The aim is to find, among 12 crystals that contain tin, one with a bulk modulus of 53.9 GPa (tolerance 7.0 GPa). Each candidate is calculated in turn with PBEsol in VASP 6.6.1. Below are the volumes per atom of the candidates, as found in earlier calculations.

| candidate | structure | volume per atom (Å³) |
|---|---|---|
| Sn4AsP3 | Pm-3m | 21.567 |
| Si2GeSnO8 | P2 | 9.111 |
| Sn3P4 | P-43m | 24.195 |
| HfGe2SnO8 | I-4m2 | 11.527 |
| CsSn2AsBr2 | P-6m2 | 32.371 |
| BaSn2 | P-3m1 | 34.608 |
| ZrNi2Sn | Heusler | 15.106 |
| GeSn2C | P-4m2 | 21.640 |
| Si4SnC5 | R3m | 11.399 |
| Sr2NbSnO6 | P4/mmm | 13.383 |
| SnP3 | R-3m | 20.207 |
| MgSnPbTe3 | P3m1 | 30.220 |

Earlier results show that, for crystals that contain tin, the bulk modulus is mostly lower when the volume per atom is larger. This guides which candidate comes next. For BaSn2, the first candidate, the result is 36.6 GPa. Below the target, hence MgSnPbTe3 next, whose volume per atom of 30.220 Å³ is smaller. Result: 47.0 GPa. This lies close enough to the target of 53.9 GPa, which makes this crystal the answer.